## Determination of the strain along [0001] under uniaxial stress at which LiFe6SiGe3 (R3m) attains a specified net spin moment per atom

The aim is a net spin moment per atom of 0.950 μB (tolerance 0.004 μB) for LiFe6SiGe3 (R3m), to be reached by adjusting the strain along [0001] under uniaxial stress. All runs are carried out with Quantum ESPRESSO 7.5 at the PBEsol level. Prior to these calculations, all structures were relaxed using PBE. Runs are limited to the following settings: -3.6, -2.4, -1.2 and 0 %.

A first calculation is made at 0 %, with the result 0.978 μB. The first run was made at an extreme of the available settings, and the value obtained was too high. Only the settings on one side therefore remain, and −1.2 % is taken next. It gives 0.951 μB. Agreement with the target within the tolerance is reached, and the search is closed, two runs having been made.